Here 9 crystals that contain beryllium are checked one at a time for an effective hole mass of 0.472 mₑ, to within 0.020 mₑ, using WC in GPAW 26.7.0.

For reference, the table below gives the band gap of the candidates, taken from earlier calculations.

<table>
<tr><th>candidate</th><th>structure</th><th>band gap (eV)</th></tr>
<tr><td>Be2C</td><td>antifluorite</td><td>1.107</td></tr>
<tr><td>ZnBeS2</td><td>P3m1</td><td>2.957</td></tr>
<tr><td>BeCd2HgSe4</td><td>Pmm2</td><td>0.404</td></tr>
<tr><td>BeO</td><td>P4_2/mnm</td><td>6.911</td></tr>
<tr><td>MgBeC</td><td>half-Heusler</td><td>0.885</td></tr>
<tr><td>BeCd2HgTe4</td><td>Pmm2</td><td>0.614</td></tr>
<tr><td>Be3CdSe3S</td><td>R3m</td><td>2.530</td></tr>
<tr><td>BeCdSi2As4</td><td>I-4</td><td>1.030</td></tr>
<tr><td>Be2GeSnAs4</td><td>I-4</td><td>0.563</td></tr>
</table>

For crystals that contain beryllium, the band gap and the effective hole mass have mostly risen together in earlier results. So we pick candidates with that in mind. Candidate one is Be2GeSnAs4, which gives 0.158 mₑ. The result is too low. We move to Be3CdSe3S, whose band gap is larger at 2.530 eV, and get 0.460 mₑ. This is the one. No further candidates are needed.